For TaC (rock salt), the question is which strain along [111] under uniaxial stress gives a density of 14.72 g/cm³, to within 0.01 g/cm³. It is answered with PBEsol calculations in ABINIT 10.8.3. Runs can be performed only at -3, -2, -1 and 0 %.

Starting at 0 % gives 14.62 g/cm³.

So far the value is too low. It is known that stretching a crystal usually lowers its density. Accordingly, -2 % is tried next and gives 14.75 g/cm³.

Since the results at -2 % and 0 % bracket the target, -1 % is tried next and gives 14.68 g/cm³.

Neither -2 % nor -1 %, adjacent among the available settings, lands within the tolerance of the target value, though 14.72 g/cm³ lies between their results. Closest: -2 %, giving 14.75 g/cm³. Interpolating linearly gives roughly -1.6 %.